Crystals of three elements: which one has the wanted electronic permittivity

The question is which of 12 crystals of three elements has an electronic permittivity of 2.87, within 0.20. The electronic permittivity is calculated with PBEsol in Quantum ESPRESSO, one candidate at a time. Before these calculations, all structures had been relaxed with PBE.

Earlier calculations give the band gap for every candidate. They are listed here.

| candidate | structure | band gap (eV) |
|---|---|---|
| KIO3 | R3m | 2.51 |
| Mg2TeSe | P-4m2 | 1.82 |
| NaNbO3 | R3m | 2.39 |
| KClO3 | R3m | 5.16 |
| Rb2PtCl6 | Fm-3m | 1.84 |
| AsH4F | P6_3mc | 4.98 |
| TaAlO4 | I-4m2 | 2.31 |
| Mg3ZnO4 | Pm-3m | 2.08 |
| KBrO3 | R3m | 3.84 |
| ScBN2 | P3m1 | 2.00 |
| NaLi3F4 | Pm-3m | 7.46 |
| ScAlN2 | P-4m2 | 2.07 |

For crystals of three elements, earlier data link band gap and electronic permittivity in opposite directions. A larger band gap mostly comes with a lower electronic permittivity. The search follows this link.

1. First, Mg3ZnO4 is calculated. It gives 3.83.
2. The result is above the target. The next candidate should have a larger band gap. That is KIO3, at 2.51 eV, which gives 3.55.
3. The linear estimate for the band gap is about 3.55 eV. Of the remaining crystals, KBrO3 is closest, at 3.84 eV. The value is 2.75.

This crystal meets the target. No further candidates were checked.